# Search over biaxial strain in the (001) plane for a target mean nearest-neighbour distance in GaInN2 (P-4m2)

Goal: find the biaxial strain in the (001) plane at which the mean nearest-neighbour distance of GaInN2 (P-4m2) reaches 2.013 Å, within 0.001 Å. We run PET-OMAD-S calculations in UPET 0.3.1. The setup allows runs at -0.5, 0, +0.5 and +1 % and at no other settings.

We start at 0 % and get 2.016 Å. The value so far is too high. Since stretching a crystal usually moves its atoms apart, the next run moves to -0.5 %, which gives 2.013 Å. The value is close enough to 2.013 Å, so the search closes after two runs.